# The volume per atom of SiC (zinc blende) as a function of strain along [111] under uniaxial stress, with a search for a target value

Using PET-OMAD-S+D3(BJ) in UPET, I searched for the strain along [111] under uniaxial stress that gives SiC (zinc blende) a volume per atom of 10.05 Å³, within 0.02 Å³. I could only run the calculations at -3, -1.5, 0, +1.5 and +3 %.

My first run is at 0 % and yields 10.16 Å³.

The value so far is too high. Since stretching a crystal usually gives it more volume, I moved to -3 %, which gave 9.93 Å³.

From a straight line through the last two points, the target should lie at about -1.4 %. The closest setting I can use is -1.5 %, and it gives 10.05 Å³.

That is close enough to the target of 10.05 Å³, and the search ends here.